The target is a Fermi velocity of 6.33 ×10⁵ m/s for AlRh (CsCl type), within 0.01 ×10⁵ m/s, and the setting to be found is the pressure. All runs use r2SCAN in VASP. All calculations used structures that had been relaxed beforehand with PBEsol. Calculations can be run only at the following settings: 0, 2.5, 5 and 7.5 GPa.

A first run at 0 GPa gives 6.13 ×10⁵ m/s.

The starting setting sat at the edge of what is available, and the value it produced is too low. That leaves only settings on one side. Running 5 GPa next gives 6.33 ×10⁵ m/s.

The value falls within the tolerance of the target, which completes the search in two runs.